Zn5SeS4 (R3m): band gap against strain along [0001] under uniaxial stress

At which strain along [0001] under uniaxial stress does Zn5SeS4 (R3m) have a band gap of 1.681 eV, within 0.010 eV? To be answered by revTPSS calculations in VASP. Before the runs, all structures had been relaxed with PBEsol. Runs are available only at -2, -1, 0, +1 and +2 %.

The first calculation, at 0 %, gives 1.823 eV. To see which way to go from a value that is too high, run at -2 %. It gives 1.938 eV. Estimate by straight line: +2.5 %. Next run at +2 %: 1.676 eV. That meets the tolerance. No further runs needed.